# Locating a wanted formation energy among crystals that contain tellurium

Among 12 crystals that contain tellurium, the search is for a crystal with a formation energy of −0.2971 eV/atom, within 0.0100 eV/atom, and the candidates are taken one by one and calculated with MACE-MPA-0+D3(BJ) using MACE.

The mean atomic mass of each candidate is already known and is listed in the table below.

| candidate | structure | mean atomic mass (u) |
|---|---|---|
| ZnHgTeSe | R3m | 118 |
| Cd2TeSe | R3m | 108 |
| ZnCu2GeTe4 | I-4 | 97 |
| CdTe | wurtzite | 120 |
| MgCdTe2 | P3m1 | 98 |
| Ga4TeSe2S | P3m1 | 75 |
| Zn2Cd2Te3Se | Fmm2 | 102 |
| WTeSe | P6_3mc | 130 |
| BiSb3Te4Se2 | Pm | 124 |
| Zn2Cd2TeSe3 | R3m | 90 |
| Ag2TeO3 | Pma2 | 65 |
| Bi2Te2Se | R3m | 150 |

Among crystals that contain tellurium, a higher mean atomic mass has mostly gone together with a higher formation energy in earlier results, which provides a guide for the search. The search begins with MgCdTe2, whose formation energy comes out as −0.5800 eV/atom. This falls short of the target, and the search therefore turns to a crystal with a higher mean atomic mass, namely Bi2Te2Se (150 u). Its result is −0.3027 eV/atom. This crystal is therefore the one that was sought, and the search ends here.